At which pressure does the mean nearest-neighbour distance of GeBi4Te7 (P-3m1) come to 3.06 Å, within 0.01 Å? This is answered with calculations using rVV10 in the unnamed code. At settings other than 0, 2, 4 and 6 GPa, no runs could be done.

The search begins at 2 GPa, and the result there is 3.09 Å.

Up to this point the value was too high. It is known that pressure usually brings the atoms closer together, so the search moved to 4 GPa and obtained 3.06 Å.

This meets the target within the tolerance, which ended the search.